### Setting the lattice parameter a of AlSb (zinc blende) by varying the pressure

At which pressure does the lattice parameter a of AlSb (zinc blende) come to 6.03 Å, within 0.01 Å? This is determined with revTPSS in VASP. No settings other than 0, 1.5, 3 and 4.5 GPa were considered in the runs.

A first run at 0 GPa gives 6.18 Å.

So far the value is too high. 1.5 GPa is tried next, since pressure usually shortens the lattice parameters. It gives 6.13 Å.

The target is estimated at about 4.5 GPa by a straight line through the last two points. A run at 4.5 GPa, the nearest available setting, gives 6.03 Å.

With this, the tolerance is satisfied. In total, three runs were made.